Which of 12 crystals that contain arsenic has a Young's modulus of 128 GPa, within 3 GPa? To answer this, the Young's modulus was calculated one candidate at a time using SevenNet-0 in SevenNet. From earlier calculations, the mean nearest-neighbour distance is available for every candidate, as shown in the following table.

```
candidate       structure  mean nearest-neighbour distance (Å)
Rb2MoAsP             Immm                                2.761
In6AsP5              C222                                2.584
ZrCoAs       half-Heusler                                2.542
AlGa3Sb2As2          Pmm2                                2.557
GaInAs2             I-42d                                2.548
AlIn2As3               Cm                                2.579
AlGa2As3           C222_1                                2.481
Ga5AsP4             I-4m2                                2.394
In4Sb2AsP              Pc                                2.676
B6Sb2AsP3              Pm                                2.040
In7As6P               R3m                                2.652
Ge3As4              Fd-3m                                2.573
```

Among crystals that contain arsenic, previous results suggest that when the mean nearest-neighbour distance is larger, the Young's modulus is mostly lower, so this relation was used to select candidates. The search begins with AlGa3Sb2As2, for which the calculation gives 51 GPa. The result is too low, which points to a smaller mean nearest-neighbour distance. The next candidate is therefore B6Sb2AsP3, with a mean nearest-neighbour distance of 2.040 Å, and it gives 130 GPa. Since this result lies within the tolerance, this crystal is the one being looked for, and the search was complete after two runs.